# Matching a desired elastic constant C11 among crystals that contain scandium

Calculations with PET-OMat-S in UPET, one candidate at a time, are used to find which of 11 crystals that contain scandium has an elastic constant C11 of 60.72 GPa, allowing 10.00 GPa.

Each candidate's formation energy has been calculated before, and those values are collected below.

| candidate | formation energy (eV/atom) |
|---|---|
| YSc4N5 (I4/m) | -1.89 |
| ScAl2InN4 (P-42m) | -1.05 |
| Y2Sc4AlN7 (R3m) | -1.73 |
| Sc2Te2Se (P-6m2) | -1.20 |
| ScZnSb (half-Heusler) | -0.17 |
| ScTlTe2 (R-3m) | -0.94 |
| ScHfGaAu (F-43m) | -0.50 |
| Sc2V2CoCu (P4/mmm) | 0.00 |
| LaSc2N3 (P-3m1) | -1.62 |
| ScFeTe3 (cubic perovskite) | 0.12 |
| Y2Sc5N7 (R-3m) | -1.88 |

Among crystals that contain scandium, the formation energy and the elastic constant C11 tend to move in opposite directions in earlier results, so a higher formation energy points to a lower elastic constant C11. This helps decide where to look.

First in line is YSc4N5, with a calculated elastic constant C11 of 366.63 GPa.

The value lies above the target. A higher formation energy is needed, and ScZnSb, with -0.17 eV/atom, gives 53.62 GPa.

The result sits close enough to the target to settle the matter, and the search ends with this crystal after two runs.